### Choosing the pressure that gives TiN (rock salt) a target lattice parameter a

The task: find the pressure at which TiN (rock salt) has a lattice parameter a of 4.171 Å, give or take 0.002 Å. Each trial is a PBEsol calculation run in Quantum ESPRESSO. Only the settings 0, 2.5, 5, 7.5 and 10 GPa are open to us, so we work with these.

Our first try is at 0 GPa, and it comes out at 4.205 Å.

With the result too high, we use a piece of physics: pressure usually shortens the lattice parameters. That puts the next setting at 2.5 GPa, and the calculation gives 4.193 Å.

The last two runs define a straight line that meets the target at around 7.1 GPa. At 7.5 GPa, the closest setting, we get 4.171 Å.

That is close enough to the target of 4.171 Å, and we can stop.